For Ga2O3 (corundum), the pressure depends on isotropic strain. The aim is a value of −13.95 GPa, within 0.60 GPa. The calculations are done with LDA in the unnamed code. The settings at which a calculation may be performed are restricted to +0.75, +1.5, +2.25 and +3 %.

The first run is at +1.5 %. It gives −9.69 GPa. So far the result was too high. It is known that compressing the lattice raises the pressure. That pointed to +2.25 % as the next setting. The run gave −13.78 GPa. This is within the tolerance. The search ends here.